To find which of 12 crystals of the NiAs type reaches a volume per atom of 35.7 Å³, to within 0.4 Å³, the candidates go through PET-OMat-S calculations in UPET 0.3.1 one at a time.

The mean atomic mass of every candidate is already known and listed below.

| candidate | mean atomic mass (u) |
|---|---|
| PdTe | 117.01 |
| PdSe | 92.70 |
| CuRh | 83.23 |
| InP | 72.90 |
| AlNi | 42.84 |
| VSe | 64.96 |
| PdS | 69.24 |
| PbTe | 167.40 |
| CoRh | 80.92 |
| BAs | 42.87 |
| CuBi | 136.26 |
| VAs | 62.93 |

A pattern from earlier results for crystals of the NiAs type helps here: those whose mean atomic mass is higher mostly have a volume per atom that is larger.

Calculated first, CuRh yields a volume per atom of 13.2 Å³. The result lies below the target. We move to a crystal with a higher mean atomic mass, PbTe (167.40 u), and get 36.0 Å³. That is close enough to the target to end the search, after two runs, with this crystal.